# Matching a target maximum zone-centre phonon frequency without LO shift within a set of crystals of space group P-4m2

In this protocol the maximum zone-centre phonon frequency without LO shift of 9 crystals of space group P-4m2 is calculated one crystal after the other with PBE in VASP until one of them reaches 569 cm⁻¹ within 20 cm⁻¹.

Earlier calculations provide the volume per atom for every candidate, and these values are collected in the table below.

```
candidate	volume per atom (Å³)
InAlSb2	33.15
TaInN2F2	11.95
HfTiO4	10.69
SiGe2Sn	25.66
ZrGeO4	11.03
Cu2AsF	15.86
Al2GaInP4	22.13
Zr2HfSnO8	11.61
ZrHf3S8	20.54
```

Earlier results for crystals of space group P-4m2 show that those with a larger volume per atom mostly have a lower maximum zone-centre phonon frequency without LO shift, and this guides the choice of the next candidate.

For SiGe2Sn, with which the search opens, the result is 352 cm⁻¹. The result is below the target, so we continue with Cu2AsF, a candidate with a smaller volume per atom (15.86 Å³), and obtain 267 cm⁻¹. Against the expectation, the value for Cu2AsF lies further from the target, which shows that the volume per atom does not determine the outcome by itself. We proceed with the search. To raise the value toward the target, a crystal with a smaller volume per atom is chosen next: HfTiO4, at 10.69 Å³, which gives 680 cm⁻¹. By a straight line through the last two results, the target lies near a volume per atom of 12.08 Å³. TaInN2F2 comes closest among the rest (11.95 Å³) and gives 578 cm⁻¹. With this value inside the tolerance, the crystal sought has been found, and the search ends after four runs.